# Matching a wanted effective electron mass among crystals of three elements

We search 11 crystals of three elements for an effective electron mass of 0.29 mₑ, allowing a deviation of 0.03 mₑ. The calculations, one candidate at a time, use r2SCAN in the unnamed plane-wave code. The following table shows the band gap for each candidate, as obtained in earlier calculations.

```
candidate           band gap (eV)
ZnAu2O4 (I4_1/amd)           1.14
Ba2In2O5 (Ima2)              1.40
ScAsO4 (I-4)                 5.44
Sc5Ga3O12 (R3)               4.96
SnSiO4 (I4_1md)              3.30
TlAgTe (Cmcm)                0.72
Cu8SeO3 (F-43m)              0.97
InCu7O4 (C2/m)               0.51
YInO3 (R3c)                  3.30
In2MoO6 (P4_2/mnm)           1.34
LuVO4 (I4_1/amd)             3.32
```

Among crystals of three elements, earlier results show that the effective electron mass is mostly larger when the band gap is larger, which gives us a sensible order in which to test the candidates. The calculation for LuVO4, our first candidate, yields 1.17 mₑ. The result lies above the target. Following the rule of thumb, we pick a crystal whose band gap is smaller, namely InCu7O4 (0.51 eV), and obtain 0.20 mₑ. A straight line through the last two results puts the target at a band gap of about 0.77 eV. Of the candidates left, TlAgTe is closest, at 0.72 eV. It gives 0.13 mₑ. The result for TlAgTe moved away from the target, against the rule of thumb, so the band gap is not all that counts. We continue the search. Since we are below the target, the next candidate should have a larger band gap. We choose Ba2In2O5, whose band gap is 1.40 eV, and get 0.28 mₑ. That makes this crystal the one sought, and no further candidates need to be checked.